Suppose we need the volume per atom of ZnInCuSb2 (Pmmm) to be 23.33 Å³, within 0.10 Å³. We find the pressure that achieves this by calculating with PBE in the unnamed plane-wave code at one setting after another. The calculations can only be run at the following settings: 0, 1.5, 3 and 6 GPa.

To start, we try 0 GPa, which gives 23.66 Å³. The result so far is too high. Since pressure lowers the volume per atom, the next setting should lie on the side that corrects this, so we ran 3 GPa, which gave 22.50 Å³. From a linear estimate based on the last two runs, about 0.9 GPa should reach the target. The closest setting available is 1.5 GPa, giving 23.04 Å³. Neither 0 GPa nor 1.5 GPa gives a result within the tolerance, although the target of 23.33 Å³ lies between them and they are neighbours among the available settings. We therefore take 1.5 GPa as the closest, with 23.04 Å³. If the result changed linearly between the two, the target would be reached at about 0.8 GPa.